# Finding the biaxial strain in the plane normal to [001] that gives TiO2 (anatase) a chosen shortest interatomic distance

Here the task is to find the biaxial strain in the plane normal to [001] that brings the shortest interatomic distance of TiO2 (anatase) to 1.958 Å, with a tolerance of 0.001 Å. The runs are done with PBEsol in the unnamed code. Keep in mind that the only settings I am able to compute are 0, +1.2, +1.8 and +2.4 %.

I begin at 0 %, which gives 1.928 Å. I have a value that is too low. Because stretching a crystal usually moves its atoms apart, the next setting to try is +1.8 %, and it yields 1.953 Å.

If the value changed linearly, the target would be reached at about +2.16 %. The closest available setting is +2.4 %. It gives 1.957 Å. This is near enough to 1.958 Å, and the search is finished.

The next table gathers the runs described so far, listed in the order I ran them.

| strain (%) | shortest distance (Å) |
|---|---|
| 0 | 1.928 |
| 1.8 | 1.953 |
| 2.4 | 1.957 |